**Screening crystals that contain molybdenum for a specified Young's modulus**

Among 11 crystals that contain molybdenum, we seek a Young's modulus of 155.5 GPa, allowing a deviation of 9.0 GPa. Calculations with SevenNet-0 in SevenNet proceed one candidate at a time.

Previous calculations provide the formation energy of all candidates, and the following table summarizes them.

| candidate | structure | formation energy (eV/atom) |
|---|---|---|
| MoC | rock salt | 0.0344 |
| TaMoN2 | Imm2 | −0.6583 |
| FeMoB2 | I4_1md | −0.4799 |
| VNiMo2Si2 | Pmma | −0.4449 |
| CoMoSi | half-Heusler | −0.1888 |
| Ta3WMo2 | Amm2 | −0.1985 |
| MoSn3TeS7 | R3m | −0.4226 |
| CrMo3N4 | P2/m | −0.4716 |
| WMo | CsCl type | −0.0254 |
| Rb2MoAsP | Immm | −0.0480 |
| TiMoC | I-4m2 | −0.6371 |

The choice of the next candidate follows a trend seen in earlier results for crystals that contain molybdenum: a higher formation energy mostly comes with a lower Young's modulus.

We begin with CrMo3N4, which gives 350.6 GPa. Since the result exceeds the target, the next candidate has a higher formation energy. We take WMo (−0.0254 eV/atom) and find 48.4 GPa. From a linear estimate through the last two points, the target requires a formation energy near −0.1835 eV/atom. The nearest remaining candidate is CoMoSi, at −0.1888 eV/atom, which gives 70.8 GPa. Since the result falls short of the target, the next candidate has a lower formation energy. We take VNiMo2Si2 (−0.4449 eV/atom) and find 153.3 GPa. This is the crystal the search looks for, and the search ends after four runs.